# Selecting from hafnium-doped crystals by substitution energy

The aim is to find, among 10 hafnium-doped crystals, a crystal whose substitution energy is −0.901 eV to within 0.050 eV. The substitution energy was computed with LDA in VASP, one candidate at a time.

The table below gives the distance to the site's neighbours for each candidate, as obtained in earlier calculations.

| candidate | crystal structure | defect | mean distance to neighbours (Å) |
|---|---|---|---|
| NbAl3 | I4/mmm | Hf-doped, cell of 36 atoms | 2.8189 |
| YScN2 | P3m1 | Hf-doped, cell of 36 atoms | 2.2255 |
| YTaC2 | R-3m | Hf-doped, cell of 28 atoms | 2.2796 |
| TaNbVN3 | P3m1 | Hf-doped, cell of 24 atoms | 2.2177 |
| SrTiO3 | cubic perovskite | Hf-doped, cell of 40 atoms | 2.0042 |
| GaInO3 | R3c | Hf-doped, cell of 40 atoms | 2.0863 |
| TiTaCo6 | P4/mmm | Hf-doped, cell of 32 atoms | 2.5404 |
| BaZrO3 | cubic perovskite | Hf-doped, cell of 40 atoms | 2.0660 |
| TaNbC2 | R-3m | Hf-doped, cell of 28 atoms | 2.2420 |
| Y2Ni2SiTe | R3m | Hf-doped, cell of 24 atoms | 2.7968 |

Among hafnium-doped crystals, a larger distance to the site's neighbours mostly goes with a higher substitution energy, according to earlier results. This guides which candidate to try next. For the first candidate, Hf-doped NbAl3, the calculation yields a substitution energy of 0.235 eV. The value lies above the target. A crystal with a smaller distance to the site's neighbours is therefore next: Hf-doped TiTaCo6, whose distance to the site's neighbours is 2.5404 Å. It gives 0.119 eV. This is above the target, so we turned to Hf-doped YTaC2, whose distance to the site's neighbours of 2.2796 Å is smaller. Its result is −0.054 eV. This is too high, so the next candidate should have a smaller distance to the site's neighbours. We chose Hf-doped GaInO3, with a distance to the site's neighbours of 2.0863 Å, which gives −4.249 eV. From the last two results, a straight line suggests a distance to the site's neighbours of about 2.2406 Å. The nearest candidate still available is Hf-doped TaNbC2, with 2.2420 Å, and its result is −1.003 eV. Taken together, the results so far and the rule that guided the search place the wanted crystal at a distance to the site's neighbours between 2.2420 Å and 2.2796 Å. None of the candidates not yet computed falls within this interval, so the search ends here. The closest result was obtained for Hf-doped TaNbC2, at −1.003 eV.